Calculations with PBEsol in CP2K are performed on one candidate at a time to find which of 9 crystals of space group P-1 that contain oxygen has a volume per atom of 13.24 Å³, within 0.10 Å³. For all candidates the mean atomic mass is available beforehand, as given below.

| candidate | mean atomic mass (u) |
|---|---|
| Sr4HfNb3O12 | 50.0 |
| BiSbAs2O10 | 45.8 |
| Sr4Hf3NbO12 | 58.5 |
| TaVO5 | 44.6 |
| Zn2PHO5 | 27.0 |
| BiSbP2O10 | 39.5 |
| HfTiGe2O8 | 41.6 |
| TiSi2GeO8 | 25.4 |
| SiGe2SnO8 | 35.0 |

The choice of candidates was guided by earlier results for crystals of space group P-1 that contain oxygen, according to which those with a higher mean atomic mass mostly show a larger volume per atom.

1. The first candidate is HfTiGe2O8, for which a volume per atom of 10.55 Å³ is obtained.
2. To raise the result, a crystal with a higher mean atomic mass is selected: Sr4Hf3NbO12 (58.5 u). Its calculation yields 13.38 Å³.
3. The result lies above the target. Accordingly, Sr4HfNb3O12, whose mean atomic mass of 50.0 u is lower, is calculated next and gives 13.19 Å³.

This crystal meets the target within the tolerance and is thus the one being looked for.